### Finding the strain along [001] under uniaxial stress for a set uniaxial stress in BaSrZrTiO6 (Pmm2)

The task is to find the strain along [001] under uniaxial stress that brings the uniaxial stress of BaSrZrTiO6 (Pmm2) to 1.622 GPa, within 0.200 GPa. Each run uses MACE-MPA-0 in MACE. Runs are possible at -1.5, -0.75, +0.75 and +1.5 % only.

The initial setting is −1.5 %, and the result is −2.156 GPa. The current value is too low. It is known that more stretching needs more tensile stress. This points the search to −0.75 %, and the run there gives −1.013 GPa. A straight line through the last two runs reaches the target at about +0.98 %. The nearest available setting is +0.75 %, and it gives 0.863 GPa. A straight line through the two latest results meets the target near +1.36 %. The closest available setting is +1.5 %, which gives 1.562 GPa. This meets the target of 1.622 GPa within the tolerance, so no further run follows.

The following table gives all runs in the order in which they were made.

```
strain (%)  uniaxial stress (GPa)
−1.5                       −2.156
−0.75                      −1.013
0.75                        0.863
1.5                         1.562
```